Finding the pressure at which MgZn2O3 (P-3m1) reaches a set band gap

This search looks for the pressure that gives MgZn2O3 (P-3m1) a band gap of 1.967 eV, within 0.020 eV. All runs use PBE in VASP. The choice is limited to 0, 3, 6, 9 and 12 GPa. Runs at other settings are not possible.

Starting point: 0 GPa. Result: 1.703 eV.

An extreme setting was used for the first run. The value it gave was too low. The search can only move one way from there. 6 GPa came next. It gave 1.889 eV.

Drawing a straight line through the two latest runs points to about 8.5 GPa. So the next run is at 9 GPa, which gives 1.975 eV.

This is within the tolerance. The search ends here.

The table below gives every run described above, in order.

| pressure (GPa) | band gap (eV) |
|---|---|
| 0 | 1.703 |
| 6 | 1.889 |
| 9 | 1.975 |